**Tuning the mean nearest-neighbour distance of Sc3In2N5 (Immm) by biaxial strain in the (100) plane**

Problem: for Sc3In2N5 (Immm), which biaxial strain in the (100) plane brings the mean nearest-neighbour distance to 2.264 Å within 0.002 Å? Each trial is a PBEsol calculation in VASP. The search is restricted to -1.5, 0, +1.5 and +3 %, since no other settings can be run.

Start at 0 %: the result is 2.242 Å. With the value too low and given that stretching a crystal usually moves its atoms apart, the search moves to +3 %. Result: 2.265 Å. This lies within the tolerance, so the search ends after two runs.